# Which pressure gives InCuO (P4_322) the wanted lattice parameter a

This exercise finds the pressure giving InCuO (P4_322) a lattice parameter a of 4.764 Å, within 0.006 Å. All runs are MACE-MPA-0 calculations in MACE. Only the settings 0, 1.5, 3, 4.5 and 6 GPa are available for runs.

At 4.5 GPa, the first calculation yields 4.734 Å.

So far the result is too low. We know that pressure usually shortens the lattice parameters. This points to 3 GPa as the next setting, which gives 4.761 Å. The result lies within the tolerance, and the target of 4.764 Å is met after two runs.